Which of 10 films with (11-20) faces has a band gap of 1.301 eV, within 0.100 eV? I calculated the band gap with optB88-vdW in CP2K, one candidate at a time. The table below lists the mean nearest-neighbour distance of each candidate, taken from earlier calculations.

```json
[
  {"candidate": "ZnSiN2(11-20)", "crystal structure": "P3m1", "film": "6.1 Å", "mean nearest-neighbour distance (Å)": 1.7608},
  {"candidate": "SnPbSe2(11-20)", "crystal structure": "R-3m", "film": "6.5 Å", "mean nearest-neighbour distance (Å)": 2.9975},
  {"candidate": "NbS(11-20)", "crystal structure": "WC type", "film": "8.2 Å", "mean nearest-neighbour distance (Å)": 2.5127},
  {"candidate": "Y6Sc3Al3Se4O14(11-20)", "crystal structure": "–", "film": "8 Å, Se at the surface", "mean nearest-neighbour distance (Å)": 2.0526},
  {"candidate": "CdTe(11-20)", "crystal structure": "wurtzite", "film": "13.8 Å", "mean nearest-neighbour distance (Å)": 2.8479},
  {"candidate": "AlInSbN(11-20)", "crystal structure": "P3m1", "film": "5.8 Å", "mean nearest-neighbour distance (Å)": 2.1196},
  {"candidate": "Li2ClF(11-20)", "crystal structure": "P3m1", "film": "10.7 Å", "mean nearest-neighbour distance (Å)": 1.9692},
  {"candidate": "ZnCdTeSe(11-20)", "crystal structure": "R3m", "film": "6.4 Å", "mean nearest-neighbour distance (Å)": 2.5614},
  {"candidate": "Y6Sc3Al3S4O14(11-20)", "crystal structure": "–", "film": "8 Å, S at the surface", "mean nearest-neighbour distance (Å)": 2.0330},
  {"candidate": "Hf2CN4(11-20)", "crystal structure": "P-3m1", "film": "3.5 Å", "mean nearest-neighbour distance (Å)": 1.6683}
]
```

For films with (11-20) faces, earlier results indicate that a larger mean nearest-neighbour distance mostly goes with a smaller value of band gap, and I chose the candidates with this in mind.

For the first candidate, Hf2CN4(11-20), the band gap is 1.641 eV. Too high, so I looked for a larger mean nearest-neighbour distance and took ZnSiN2(11-20) (1.7608 Å). The result is 1.255 eV. This crystal meets the target of 1.301 eV, and I ended the search here.